## Finding the biaxial strain in the plane normal to [001] that gives As (R-3m) a chosen pressure

For As (R-3m), the task is to find the biaxial strain in the plane normal to [001] at which the pressure equals -3.9 GPa to within 0.3 GPa. The runs below are PBEsol calculations done in the unnamed plane-wave code. Keep in mind that the settings are fixed in advance. Only -1.82, -1.63, +0.3 and +3.63 % can be used.

The first run, at -1.63 %, gives 1.6 GPa.

To correct a value that is too high, we use the fact that stretching a crystal lowers the pressure in it. This leads to +3.63 %, and the run gives -3.9 GPa. This is within the tolerance, so the search ends after two runs.